Here we search for the biaxial strain in the (0001) plane that brings the volume per atom of Ag3AsS3 (R3c) to 22.78 Å³, to within 0.01 Å³. Each trial is a calculation with PBE in VASP 6.6.1. Only -3.6, -2.4, -1.2 and 0 % are available as settings for the runs, and any answer must be chosen from among them.

A first run at -2.4 % gives us 22.59 Å³.

Because the current value is too low, we need to push it the other way. Here a basic physical fact helps: stretching a crystal usually gives it more volume. Following it, we choose 0 % and obtain 22.78 Å³. This is close enough to 22.78 Å³ to count as a match, so no further runs are needed. In total we made two runs.